Calculations with PET-MAD-S 1.6, performed in UPET 0.3.1, are used to determine the biaxial strain in the (0001) plane at which Ga3SbAs2 (P3m1) attains a strain normal to the plane of -0.48 %, to within 0.09 %. The set of settings at which calculations were possible is limited to -2, -1, +1 and +2 %.

The first calculation, at -2 %, gives 0.93 %.
The search has so far produced a value that is too high. As a crystal that is stretched in a plane usually gets thinner across it, the next run is made at +1 %, which returns -0.45 %.
The target is thus reached within the tolerance, and the search ends here.